Searching crystals with the Heusler structure that contain tungsten for a target Fermi velocity

Target: a Fermi velocity of 6.9 ×10⁵ m/s, within 0.2 ×10⁵ m/s, from a pool of 13 crystals with the Heusler structure that contain tungsten. Each run covers one candidate, using r2SCAN in the unnamed plane-wave code.

The table below lists the mean atomic mass of each candidate, which is already known.

| candidate | mean atomic mass (u) |
|---|---|
| TaCu2W | 122.97 |
| RuWGe2 | 107.54 |
| TaNb2W | 137.65 |
| AlRu2W | 103.24 |
| PtWGe2 | 131.05 |
| TaNbW2 | 160.38 |
| TiTaW2 | 149.12 |
| AlNi2W | 82.05 |
| TaRu2W | 141.73 |
| Ti2TaW | 115.13 |
| TaWMo2 | 139.17 |
| TaW2Mo | 161.15 |
| Al2NiW | 74.12 |

Guiding the search is a trend seen earlier in crystals with the Heusler structure that contain tungsten, whose members with a higher mean atomic mass mostly show a higher Fermi velocity.

A first run on TaCu2W yields 3.1 ×10⁵ m/s. With the result too low, we turn to TaW2Mo, which has a higher mean atomic mass (161.15 u). Result: 8.1 ×10⁵ m/s. A linear estimate based on the last two results gives a mean atomic mass of about 151.99 u. Of the remaining crystals, TiTaW2 is closest at 149.12 u, and its result is 5.5 ×10⁵ m/s. The linear estimate from the last two results is a mean atomic mass of about 155.60 u. TaNbW2, with 160.38 u, is nearest among those left and gives 6.8 ×10⁵ m/s. The search is therefore over: this crystal meets 6.9 ×10⁵ m/s.